Exercise: the volume per atom of SiGeSn (Cm) as a function of the biaxial strain in the (001) plane

The task in this exercise is to find the biaxial strain in the (001) plane that brings the volume per atom of SiGeSn (Cm) to 25.58 Å³, to within 0.04 Å³, using MACE-MPA-0 as implemented in MACE. Calculations are available only at the following settings: -1.6, -0.8, 0, +0.8 and +1.6 %.

To start, we try 0 %, which gives 25.79 Å³.
Physics tells us that stretching a crystal usually gives it more volume. With the current value too high, the search moves to -0.8 %, which gives 25.58 Å³.
Since this result is within the tolerance of the target, no further run is needed.